Question: at what share of Ba replaced by Sr is the lattice parameter a of BaTiO3 (R3m) equal to 5.517 Å, within 0.007 Å? Method: PBEsol calculations with CP2K 2026.2. Keep in mind that runs can be done at 0, 33.3, 66.7 and 100 % and nowhere in between.

At 33.3 %, the first result is 5.613 Å.

We are too high, and a single run says nothing about the direction. So we also run at 66.7 %, which gives 5.567 Å.

Right direction, but not far enough. The next run, at 100 %, gives 5.521 Å.

That is close enough to the target of 5.517 Å, and we are done after three runs.